### Matching a target estimated Vickers hardness within crystals that contain arsenic

We search among 12 crystals that contain arsenic for a crystal with an estimated Vickers hardness of 4.1 GPa, within 0.1 GPa. We calculate the estimated Vickers hardness for one candidate at a time with PET-OMat-S in UPET 0.3.1.

The following table collects the formation energy of each candidate as obtained in earlier calculations.

```
candidate             formation energy (eV/atom)
In5AsP3N (Imm2)                          −0.0966
Al7As3P4 (R3m)                           −0.5564
Al2SbAs (P3m1)                           −0.2735
Ga6Sb3As2P (P3m1)                        −0.2041
AlGaAsP (I2_12_12_1)                     −0.4567
Al2In4Sb3As3 (Cm)                        −0.1740
Al5GaAs3P3 (Cm)                          −0.5187
AlGa6As4P3 (R3m)                         −0.3821
In2B2AsP3 (Pm)                            0.2153
GaBSbAs (Pmm2)                            0.1782
Al3Ga2In3As2P6 (P1)                      −0.3936
Al5GaSb3As2P (Pm)                        −0.2826
```

The choice of candidates follows a trend seen in earlier results for crystals that contain arsenic. In these, a higher formation energy usually comes with a lower estimated Vickers hardness.

The search begins with Al3Ga2In3As2P6, which yields 5.7 GPa. The value exceeds the target. We therefore choose In5AsP3N, whose formation energy is higher at −0.0966 eV/atom, and obtain 4.9 GPa. From a straight line through the two most recent results, the target corresponds to a formation energy of about 0.2004 eV/atom. The closest remaining crystal is In2B2AsP3 (0.2153 eV/atom), with a result of 4.1 GPa. This crystal is therefore the one we look for, and the search ends.